This entry records the search for a crystal, among 15 crystals that contain phosphorus, with a mean nearest-neighbour distance of 2.31 Å, within 0.04 Å. The mean nearest-neighbour distance is calculated with MACE-MPA-0 in MACE, one candidate at a time. Each candidate is listed below with its previously known mean atomic mass.

```
candidate           mean atomic mass (u)
AlAuPt10P2 (Pmmm)                 159.76
Li2Al2P2IBr (P3m1)                 42.07
LiZn4Bi2P (P4/mmm)                 89.67
Si2As3PO14 (P1)                    26.79
ScTaSbP (P6_3mc)                   94.66
B6SbAsP4 (C222)                    32.12
Ga3Bi2P (I-4m2)                   109.68
AlGa7As5P3 (Cm)                    61.41
Ga7InAs3P5 (Cm)                    61.41
Ge3Sn3P2N6 (P-6)                   51.43
ZrCuSiP (P4/nmm)                   53.46
LaAlAsP (P3m1)                     67.95
Al2P3H3O9 (P6_3/m)                 17.29
CrP (Pnma)                         41.48
Al4In3As3P4 (R3m)                  57.22
```

Previous results for crystals that contain phosphorus suggest that the mean nearest-neighbour distance is mostly larger when the mean atomic mass is higher, and the candidates are chosen accordingly. For the first candidate, LiZn4Bi2P, the calculation yields 2.65 Å. With the value too high, ZrCuSiP is chosen next for its lower mean atomic mass of 53.46 u. The calculation returns 2.52 Å. That is too high, so the next candidate has a lower mean atomic mass: B6SbAsP4, at 32.12 u. It gives 2.01 Å. The straight line defined by the last two results meets the target at a mean atomic mass of approximately 44.67 u. The next calculation is therefore for Li2Al2P2IBr, whose mean atomic mass of 42.07 u is the closest available, and it gives 2.43 Å. A straight line through the last two results puts the target at a mean atomic mass of about 39.23 u. Among the remaining candidates, CrP comes nearest, with 41.48 u, and it gives 2.32 Å. This lies within the tolerance around the target of 2.31 Å, so this crystal is the one sought. The search required five runs.